Data for crystals that contain hafnium: locating a given density

A density of 7.1 g/cm³, to within 0.2 g/cm³, is sought among 11 crystals that contain hafnium. Each candidate in turn is calculated with SevenNet-0 in SevenNet.

For every candidate, the mean atomic mass is known in advance:

```
candidate   structure  mean atomic mass (u)
HfTiPb2O6         R3m                    74
HfNi5           F-43m                    79
HfFePb          P-62m                   147
HfVN2            Pmmm                    64
Sr3ZrHf2O9     P4/mmm                    57
KScHf2O6       P4/mmm                    54
ZrHfIr6B         P4mm                   159
HfSnO4         P2_1/m                    60
Hf4TiCN4          R3m                    83
ZrHfO4         I4_1/a                    56
BaHfGa2O6       I-42m                    55
```

For crystals that contain hafnium, previous results indicate that the mean atomic mass and the density tend to rise together, a higher mean atomic mass mostly accompanying a higher density. The next candidate is chosen with this in mind.

1. For HfVN2, the first candidate, the density comes out at 10.2 g/cm³.
2. Too high, so the search moves to a lower mean atomic mass. KScHf2O6, at 54 u, yields 6.6 g/cm³.
3. The last two results, taken on a straight line, point to a mean atomic mass of about 55 u. Of those still untried, BaHfGa2O6 (55 u) lies closest, and it gives 7.7 g/cm³.

The search was closed after three runs without a match. On the results so far and the rule guiding the search, the crystal sought should have a mean atomic mass between 54 u and 55 u, yet none of the untried candidates falls within that interval. The closest value found was that of KScHf2O6, at 6.6 g/cm³.